For Si5GeN8 (I-4), the density is to reach 3.83 g/cm³, within 0.01 g/cm³. The biaxial strain in the (001) plane needed for this is found with PBEsol calculations in Quantum ESPRESSO. Runs are available only at 0, +1, +2 and +3 %.

At 0 %, the first run gives 3.90 g/cm³. The result so far is too high. Since stretching a crystal usually lowers its density, the next setting is +1 %. It gives 3.87 g/cm³. A straight line through the last two points crosses the target at about +2.3 %. The run at +2 %, the nearest setting, gives 3.83 g/cm³. That is within the tolerance, so no further run is needed.